To find a formation energy of -0.5494 eV/atom, within 0.0300 eV/atom, among 16 crystals of space group P31m that contain sulfur, we evaluate the candidates one at a time with PBE in GPAW. For each candidate, earlier calculations already provide the volume per atom. The following table summarises these values.

<table>
<tr><th>candidate</th><th>volume per atom (Å³)</th></tr>
<tr><td>Ca2Mg2CdCuS6</td><td>22.08</td></tr>
<tr><td>ZnHg8Te6S3</td><td>32.50</td></tr>
<tr><td>K6SO5</td><td>20.81</td></tr>
<tr><td>Na2LiGa3Se3S3</td><td>20.07</td></tr>
<tr><td>Mg6Te2SeS3</td><td>27.08</td></tr>
<tr><td>Mg2Zn3SnSe3S3</td><td>24.67</td></tr>
<tr><td>Zn3Hg3Te2Se3S</td><td>28.19</td></tr>
<tr><td>Cd6Te2SeS3</td><td>29.63</td></tr>
<tr><td>ZnBe5Cd3Hg3S12</td><td>20.52</td></tr>
<tr><td>Pb6Te3SeS2</td><td>39.76</td></tr>
<tr><td>Na2SO</td><td>17.99</td></tr>
<tr><td>Mg3Cd3Te2SeS3</td><td>28.48</td></tr>
<tr><td>Cd6TeSe2S3</td><td>28.64</td></tr>
<tr><td>Cd6Te3SeS2</td><td>31.31</td></tr>
<tr><td>Zn3Hg3TeSe3S2</td><td>26.62</td></tr>
<tr><td>Zn6Te2SeS3</td><td>23.64</td></tr>
</table>

Among crystals of space group P31m that contain sulfur, a larger volume per atom mostly goes with a higher formation energy, as earlier results show. The search uses this to pick candidates.

A calculation for Ca2Mg2CdCuS6, the first candidate, yields -1.1419 eV/atom. The value lies below the target, and ZnHg8Te6S3, with a larger volume per atom of 32.50 Å³, comes next. The calculation yields -0.1964 eV/atom. The linear estimate from the two latest results points to a volume per atom near 28.61 Å³. The closest remaining candidate is Cd6TeSe2S3, at 28.64 Å³, which yields -0.5961 eV/atom. From the last two results, a linear estimate places the target at a volume per atom of about 29.09 Å³. We choose Cd6Te2SeS3, whose volume per atom of 29.63 Å³ is nearest, and obtain -0.5542 eV/atom. At -0.5542 eV/atom, Cd6Te2SeS3 lies close enough to -0.5494 eV/atom, and four runs complete the search.